For ZrHfO4 (Cmmm), the biaxial strain in the (001) plane is varied until the band gap is within 0.01 eV of 3.79 eV. All runs use PBEsol in VASP. Calculations are available only at -3, -2, -1 and 0 %.

Starting value: 3.69 eV at -1 %. The result is too low. A second point at -2 % is needed to establish the direction. It gives 3.75 eV.

A straight line through the last two runs reaches the target at about -2.7 %. The nearest available setting is -3 %, which gives 3.79 eV. This is within the tolerance, and the search ends.